A screen of crystals that contain strontium for a chosen electronic permittivity

This search asks which of 10 crystals that contain strontium reaches an electronic permittivity of 2.8, within 0.1. The electronic permittivity is computed for a single candidate at each step, with PBE in VASP 6.6.1.

The table below lists the band gap for every candidate, taken from earlier calculations.

```
candidate	structure	band gap (eV)
Sr2HfTiO6	I4/m	2.652
SrC2	C2/c	2.299
SrS	rock salt	2.500
BaSr3S4	Pm-3m	2.327
BaSrTi2O6	R3m	2.353
SrNbAsO6	P312	2.270
Sr2H3NO6	P-62m	2.840
SrCaTi2O6	P4/mmm	1.831
SrPbS2O6	Pm	3.664
SrClF	P4/nmm	5.944
```

In earlier results for crystals that contain strontium, band gap and electronic permittivity mostly move in opposite directions: a larger band gap tends to mean a lower electronic permittivity. First up is SrNbAsO6. Its electronic permittivity is 4.1. Since the result is above the target, we pick a crystal with a larger band gap, namely SrPbS2O6 (3.664 eV). It gives 3.7. We need to come down, so we try a larger band gap: SrClF at 5.944 eV, which gives 2.9. That lies close enough to 2.8, so this is the crystal the search was meant to find.